Tuning the density of SiGeO4 (Pc) by biaxial strain in the (001) plane

Target: a density of 3.24 g/cm³ for SiGeO4 (Pc), within 0.01 g/cm³. The setting varied is biaxial strain in the (001) plane, and the density is calculated with LDA using VASP 6.6.1. Only the following settings can be checked: -1.5, 0, +1.5 and +3 %.

Run 1 was made at 0 % and gave 3.15 g/cm³.

So far the value is too low, and stretching a crystal usually lowers its density. On that basis -1.5 % is next. Outcome: 3.24 g/cm³.

Since this is within tolerance, the search ends after two runs.